**Searching among crystals that contain selenium for a given maximum zone-centre phonon frequency without LO shift**

Using PET-OMat-S+D3(BJ) in UPET, we calculate the maximum zone-centre phonon frequency without LO shift of one candidate after another from 9 crystals that contain selenium until one comes within 10.00 cm⁻¹ of 300.33 cm⁻¹. For each candidate we already know the mean atomic mass, as listed below.

| candidate | mean atomic mass (u) |
|---|---|
| ZnBeSe2 (P3m1) | 58.1 |
| Zn3CdSeS3 (R3m) | 60.5 |
| MgSc2Se4 (R-3m) | 61.4 |
| As2Te2Se (R-3m) | 96.8 |
| Sb3AsTe4Se2 (R3m) | 110.9 |
| LiGeBSe4 (I-4) | 58.0 |
| Cd6SeS5 (P-62m) | 76.1 |
| TiSn3SeS7 (Cm) | 58.9 |
| GaSe (P6_3/mmc) | 74.3 |

Earlier results for crystals that contain selenium show that those with a higher mean atomic mass mostly have a lower maximum zone-centre phonon frequency without LO shift. This guides the choice of the next candidate. The first candidate is TiSn3SeS7, whose maximum zone-centre phonon frequency without LO shift comes out as 339.87 cm⁻¹. Since the value exceeds the target, the next candidate should have a higher mean atomic mass. This is MgSc2Se4, at 61.4 u, which yields 357.05 cm⁻¹. With MgSc2Se4 the value moved in the wrong direction, which shows that mean atomic mass does not decide everything. The search continues. Since the value exceeds the target, the next candidate should have a higher mean atomic mass. This is GaSe, at 74.3 u, which yields 299.74 cm⁻¹. This crystal is therefore the one we were looking for, and no further candidates need checking.